# GaSe (P6_3/mmc): determination of the strain along [1-100] under uniaxial stress required for a specified transverse strain

This memo sets out a search for the strain along [1-100] under uniaxial stress giving GaSe (P6_3/mmc) a transverse strain of -0.296 % within 0.030 %, using HSE06+D3 calculations in VASP. For this study, calculations are possible at -1.5, -0.75, +0.75 and +1.5 % and at no other setting.

The first run, at -0.75 %, gives 0.084 %.

Because a crystal that is stretched in one direction usually shrinks across it, a value that is too high points towards +1.5 %. That setting is run next and yields -0.495 %.

A straight line through the last two runs suggests +0.73 %. The nearest setting that can be used is +0.75 %, giving -0.275 %.

This meets the target of -0.296 % within tolerance. The search is complete after three runs.